**Finding the strain along [010] under uniaxial stress at which SiC (Cm) reaches a wanted volume per atom**

At which strain along [010] under uniaxial stress does the volume per atom of SiC (Cm) reach 10.852 Å³, within 0.007 Å³? We answer this with PBEsol calculations in VASP 6.6.1. Runs can be performed at -0.8, 0, +0.8 and +1.6 %, but not at any intermediate setting.

The first calculation, at 0 %, yields 10.802 Å³. The value we have is too low, and stretching a crystal usually gives it more volume. This places the next run at +0.8 %, which returns 10.851 Å³. The result falls within the tolerance, and no further runs are needed.